Of 9 crystals of space group P3m1 that contain nitrogen, which reaches an elastic constant C11 of 312 GPa, within 10 GPa? Calculations with r2SCAN in the unnamed code answer this, one candidate at a time. Earlier calculations provide the formation energy listed below for each candidate.

\begin{tabular}{lr}
\hline
candidate & formation energy (eV/atom) \\
\hline
Al2GaN3 & -1.30 \\
AlGaBN3 & -0.86 \\
MgSiN2 & -0.99 \\
ZrHfCN & -1.37 \\
ScIn3N4 & -0.55 \\
Hf2TiC2N & -1.39 \\
Hf2TiCN2 & -1.66 \\
Ta2WCN2 & -0.90 \\
GaInN2 & -0.29 \\
\hline
\end{tabular}

Earlier results for crystals of space group P3m1 that contain nitrogen show that a higher formation energy mostly goes with a lower elastic constant C11. This guides the choice of candidates.

For Ta2WCN2, the first candidate, the elastic constant C11 is 680 GPa. This is too high, so the next candidate has a higher formation energy: GaInN2, with -0.29 eV/atom. It gives 260 GPa. The result lies below the target, so ScIn3N4 is tried next, as its formation energy is lower (-0.55 eV/atom). It gives 227 GPa. Against the rule of thumb, ScIn3N4 moved the result away from the target. The formation energy does not decide alone. To bring the value up, a crystal with a lower formation energy is chosen. This is AlGaBN3 (-0.86 eV/atom), which gives 317 GPa. The result is within the tolerance. This crystal is the one sought, found after four runs.